Target: mean nearest-neighbour distance of NiW3 (Cu3Au type) equal to 2.6758 Å, tolerance 0.0006 Å. Variable: thickness of a film with (111) faces. Method: PBEsol. Program: Quantum ESPRESSO. Runs are available only at the following settings: 4.5, 6.7, 8.9 and 11.2 Å.

The initial calculation at 6.7 Å yields 2.6746 Å. Since the value falls short of the target and a single point gives no slope, a run at 4.5 Å follows. Result: 2.5862 Å.

The value moved away from the target, so the setting is changed to the other side, 8.9 Å. Result: 2.6761 Å. The result agrees with the target of 2.6758 Å within the tolerance. The search is complete after three runs.